We sought the pressure at which the volume per atom of BN (wurtzite) reaches 5.75 Å³, within 0.01 Å³, using PBEsol calculations in Quantum ESPRESSO 7.5. Runs are available at 0, 3, 6 and 9 GPa and at no other settings.

Starting at 0 GPa, we obtain 5.88 Å³. Because pressure lowers the volume per atom, a result that is too high points towards 6 GPa. The calculation at that setting gives 5.80 Å³. From the last two runs, a linear estimate puts the target at approximately 9.7 GPa. At 9 GPa, the closest available setting, the value is 5.75 Å³. This lies within the tolerance, and the search ends here.